The aim was to find the shear strain between [11-20] and [1-100] at which the band gap of GaAlN2 (R3m) reached 4.248 eV, within 0.020 eV. This was determined by calculations with GLLB-SC in GPAW. Before these calculations, all structures had been relaxed using PBEsol. Only the settings 0, +2.25, +4.5 and +6.75 % were open to calculation.

The run at 0 % came first and gave 4.360 eV. At the outermost setting, the first run had returned a value above the target. The search continued on the one remaining side with +2.25 %, which gave 4.256 eV. This met the tolerance, and the search stopped after two runs.